The aim is to identify, among 10 crystals of three elements, a crystal with a density of 2.16 g/cm³ within 0.09 g/cm³, calculating the density of one candidate after another with RPBE+D3 in GPAW 26.7.0. What is known beforehand is the mean atomic mass of each candidate, as given below.

| candidate | mean atomic mass (u) |
|---|---|
| Ga4TeSe3 (P3m1) | 80.43 |
| GaAlP2 (P-4m2) | 39.66 |
| Cd2SeS (P-4m2) | 83.96 |
| SnPbP2 (P3m1) | 96.96 |
| GaInS2 (P6_3mc) | 62.17 |
| AlGaO3 (R3c) | 28.94 |
| B4AsN3 (P-6m2) | 20.02 |
| B4PN3 (P-6m2) | 14.53 |
| B4SbN3 (P-6m2) | 25.88 |
| Ga2SeS (P-3m1) | 62.62 |

The choice is guided by earlier results for crystals of three elements, in which the mean atomic mass and the density mostly rise together.

The calculation for B4SbN3, the first candidate, yields a density of 3.25 g/cm³. As the result is too high, the search moves to a lower mean atomic mass and takes B4PN3 (14.53 u), which comes out at 2.21 g/cm³. This result lies within the tolerance, and the crystal is the one sought.